Among 11 crystals that contain aluminium, we seek one whose volume per atom is 25.156 Å³ within 0.600 Å³, calculating candidates one by one with PBEsol in VASP. Known values of mean atomic mass for the candidates are as follows.

| candidate | mean atomic mass (u) |
|---|---|
| Nd2AlGaO6 (R-3) | 48.1 |
| Al2GaInSbAs5 (Cm) | 73.5 |
| AlInPt (half-Heusler) | 112.3 |
| Al2GaIn5Sb2As6 (Pm) | 86.9 |
| Al2GaAs3 (Imm2) | 58.1 |
| CaTiAl2O6 (P4/mmm) | 23.8 |
| Hf3Ti3Al2C4 (P-3m1) | 65.1 |
| Al2B2SbN3 (Cm) | 29.9 |
| AlIn2SbN4 (I-4) | 54.3 |
| AlCoNO (Pmc2_1) | 29.0 |
| AlGaSbAs (P3m1) | 73.3 |

The choice is guided by earlier results for crystals that contain aluminium: in these, a higher mean atomic mass mostly comes with a larger volume per atom. Calculation starts with AlCoNO, whose volume per atom comes out at 10.702 Å³. With the result below the target, the search moves to a higher mean atomic mass and takes Al2GaIn5Sb2As6 (86.9 u), which gives 27.645 Å³. The last two results, taken along a straight line, suggest a mean atomic mass of roughly 78.4 u. Among the candidates left, Al2GaInSbAs5 with 73.5 u is the closest match and gives 25.076 Å³. This is the crystal that matches 25.156 Å³, found after three runs.